Screening point defects in crystals that contain vanadium for a wanted change in volume per atom

We are looking among 11 point defects in crystals that contain vanadium for one with a change in volume per atom of 2.820 %, to within 0.200 %. Each candidate is calculated separately with PBE+D3(BJ) in the unnamed plane-wave code. From earlier calculations we already know the distance to the site's neighbours of every candidate. Here they are:

```json
[
  {"candidate": "VWO4", "crystal structure": "P-6m2", "defect": "F-doped, cell of 24 atoms", "mean distance to neighbours (Å)": 2.156},
  {"candidate": "VWSe2S2", "crystal structure": "P3m1", "defect": "Sb-doped, cell of 24 atoms", "mean distance to neighbours (Å)": 2.624},
  {"candidate": "VMoTeS3", "crystal structure": "P3m1", "defect": "Cr-doped, cell of 24 atoms", "mean distance to neighbours (Å)": 2.300},
  {"candidate": "VMoS4", "crystal structure": "P-6m2", "defect": "Te-doped, cell of 24 atoms", "mean distance to neighbours (Å)": 2.699},
  {"candidate": "VWS4", "crystal structure": "P-6m2", "defect": "Ta-doped, cell of 24 atoms", "mean distance to neighbours (Å)": 2.435},
  {"candidate": "Ti2VSe2S4", "crystal structure": "P3m1", "defect": "I-doped, cell of 36 atoms", "mean distance to neighbours (Å)": 2.769},
  {"candidate": "V2O5", "crystal structure": "Pmmn", "defect": "12.5% Sn", "mean distance to neighbours (Å)": 2.047},
  {"candidate": "V2W2SeS7", "crystal structure": "Pm", "defect": "14.3% Cl", "mean distance to neighbours (Å)": 2.407},
  {"candidate": "NbVW2S8", "crystal structure": "Pmm2", "defect": "Cl-doped, cell of 24 atoms", "mean distance to neighbours (Å)": 2.471},
  {"candidate": "VBrCl", "crystal structure": "Cm", "defect": "S-doped, cell of 36 atoms", "mean distance to neighbours (Å)": 2.328},
  {"candidate": "ScVSe2S2", "crystal structure": "P3m1", "defect": "N-doped, cell of 24 atoms", "mean distance to neighbours (Å)": 1.959}
]
```

Earlier results for point defects in crystals that contain vanadium show that those with a larger distance to the site's neighbours mostly have a larger change in volume per atom. We use this to guide the choice among the candidates.

First up is V2W2SeS7 with 14.3% Cl, with a result of 0.174 %. Below target, so we go to I-doped Ti2VSe2S4, whose distance to the site's neighbours is larger at 2.769 Å. Result: 2.737 %. This is within the tolerance, so the search ends with this crystal after two runs.